Which of 12 crystals that contain cadmium reaches a volume per atom of 25.6 Å³, within 0.5 Å³? To answer this, I computed the volume per atom of one candidate at a time with vdW-DF-cx in SIESTA. I list below the mean atomic mass of each candidate, which is known in advance.

| candidate | structure | mean atomic mass (u) |
|---|---|---|
| ZnCdSe2 | P3m1 | 83.93 |
| Sc3CdC | Pm-3m | 51.86 |
| Mg2ZnCdTe4 | Cm | 92.10 |
| Mg3Zn2Cd3S8 | C2/m | 49.84 |
| CdHgPBr | Pmm2 | 105.97 |
| Mg2ZnCdS4 | Cm | 44.33 |
| Cd4TeSe3 | P-43m | 101.77 |
| Cd2TeSe | Cm | 107.85 |
| Mg2ZnCdSe4 | Cm | 67.79 |
| CdHgS2 | Cm | 94.28 |
| CaCdO2 | P4/mmm | 46.12 |
| Cd2HgSe3 | I-4m2 | 110.39 |

Among crystals that contain cadmium, a higher mean atomic mass has in earlier calculations mostly gone together with a larger volume per atom, and I relied on this to choose the next candidate.

My first calculation was for Mg3Zn2Cd3S8, giving 18.3 Å³. Since the result is below the target, the next candidate was ZnCdSe2, with a higher mean atomic mass of 83.93 u. This gave 26.0 Å³. With this result inside the tolerance, I identified this crystal as the one sought.